I searched for the biaxial strain in the (001) plane at which the band gap of Ge2N2O (Cmc2_1) is 3.469 eV, give or take 0.020 eV, using HSE03 in VASP. Before these calculations, I relaxed the structures with PBE. Runs are possible at 0, +1, +2 and +3 % and at no setting in between.

The run at 0 % came first, with 3.704 eV.

After the first result came back too high at an end of the range, the search could only go one way. +2 % was next in line and returned 3.461 eV.

With that, the target of 3.469 eV is met within the tolerance, and the search is done.

For exactly 3.469 eV, interpolating between the runs suggests roughly +1.93 %.